### Search over share of Se replaced by S for the band gap of Bi2Te2Se (single layer)

At which share of Se replaced by S does Bi2Te2Se (single layer) have a band gap of 1.51 eV? Tolerance 0.01 eV. Runs use HSE06 in VASP. Note on geometry. Relaxed earlier with PBEsol, a different method. Settings are limited to 0, 33.3, 66.7 and 100 %. Other values cannot be run.

Run 1, at 100 %, gives 1.55 eV. Too high at the first run, which sat at the edge of the settings. So we can only go one way. The next run uses 33.3 %. Result: 1.46 eV.

From a straight line through the last two results: about 70 %. Nearest setting, 66.7 %, gives 1.51 eV. Close enough to 1.51 eV. Search done after three runs.

Table of runs, in order:

<table>
<tr><th>share replaced (%)</th><th>band gap (eV)</th></tr>
<tr><td>100</td><td>1.55</td></tr>
<tr><td>33.3</td><td>1.46</td></tr>
<tr><td>66.7</td><td>1.51</td></tr>
</table>